To find out at which pressure the density of Mg2ZnSnO4 (I4mm) equals 5.47 g/cm³ to within 0.01 g/cm³, a series of PET-OMat-S+D3(BJ) calculations was run in UPET. Only the settings 0, 2, 4 and 6 GPa were available for the runs.

At 0 GPa, the first calculation gives 5.30 g/cm³. Physics gives a clear hint here: pressure raises the density. With the value too low, the next setting to try was 2 GPa, and it produced 5.39 g/cm³. A straight line through the last two runs reaches the target at about 3.8 GPa, so the next run was made at the nearest available setting, 4 GPa, which gives 5.47 g/cm³. This meets the target of 5.47 g/cm³ within the tolerance, which brought the search to an end.